At which biaxial strain in the (0001) plane does the mean nearest-neighbour distance of Bi8Te9 (R-3m) reach 3.0743 Å, within 0.0020 Å? Calculations with r2SCAN+D3(BJ) in the unnamed code answer this. Keep in mind that the crystal can be computed at -2, -1, 0, +1 and +2 % only.

The first run, at 0 %, gives 3.0938 Å. It is known that stretching a crystal usually moves its atoms apart. Since the value so far is too high, this points the search toward -2 %, and that setting gives 3.0750 Å. Since this value lies within the tolerance, no further run is needed.